The aim here is to find the pressure at which Ge4Se3S (Pm) has a band gap of 0.498 eV, within 0.040 eV. The band gap was calculated with PBE in GPAW 26.7.0. The geometries entering these calculations come from a prior relaxation with rev-vdW-DF2. The setting can take only the values 0, 2, 4 and 8 GPa, and no other values were available for the calculations.

At 0 GPa, the first calculation yields 0.761 eV. Because the first run was made at an extreme setting and its value came out too high, the search can move in one direction only. With 2 GPa, the result is 0.514 eV. This value is close enough to the target of 0.498 eV, and no further runs are needed.